# Searching films that contain selenium for a target ionisation energy

The goal is an ionisation energy of 5.69 eV, within 0.05 eV, among 12 films that contain selenium. We calculate candidates one by one with LDA in CP2K 2026.2. We take the structures from an earlier relaxation with PBE. Previous calculations supply the band gap for all candidates. We list them here.

```
candidate	crystal structure	film	band gap (eV)
Zn2Hg2TeSe2S(11-20)	R3m	4.3 Å	1.716
Y2SeO2(11-20)	P-3m1	7.7 Å	1.926
Ge5Te3SeS(010)	Cm	8.2 Å	0.866
Ti3Se4(0001)	P6_3/m	5.3 Å	0.170
Zn3Cd2TeSe4(100)	Imm2	6.3 Å	1.405
Zn4CdSe5(100)	I-4m2	6.2 Å	1.556
ZnCd3Se2S2(010)	Cm	4.2 Å	2.070
K2CdSiSe4(100)	I-4	7.5 Å	1.410
GaCuSeS(010)	Cc	7.8 Å	1.095
ZnCdSe2(11-20)	R3m	4.2 Å	2.091
ZnCd2SeS2(11-20)	P3m1	6.2 Å	1.663
Sn4PbSe5(100)	I4/mmm	8.6 Å	0.765
```

Earlier results for films that contain selenium suggest a rule of thumb. If the band gap is larger, the ionisation energy is mostly higher as well, and this steers the search. For Ge5Te3SeS(010), the first candidate, we get 5.08 eV. This is too low, so we move to a crystal with a larger band gap: Zn4CdSe5(100), with 1.556 eV. It gives 5.69 eV. The search therefore ends with this crystal as the one we are looking for.